Calculations with PBE+D3(BJ) in VASP 6.6.1 serve to establish the strain along [010] under uniaxial stress at which HfPtSe2S2 (Pm) attains a volume per atom of 20.68 Å³, within 0.01 Å³. The available runs are restricted to the settings -3, -2, -1 and 0 %.

Starting at 0 %, the calculation returns 20.94 Å³.

The last value was too high. Because stretching a crystal usually gives it more volume, the search continued at −2 %, where the value is 20.77 Å³.

A straight line through the last two runs reaches the target at about −3.1 %. The nearest available setting is −3 %, which gives 20.68 Å³.

This lies within the tolerance, and the search is complete after three runs.

The following table summarises every run in the order in which it was carried out.

```
strain (%)  volume per atom (Å³)
0                          20.94
−2                         20.77
−3                         20.68
```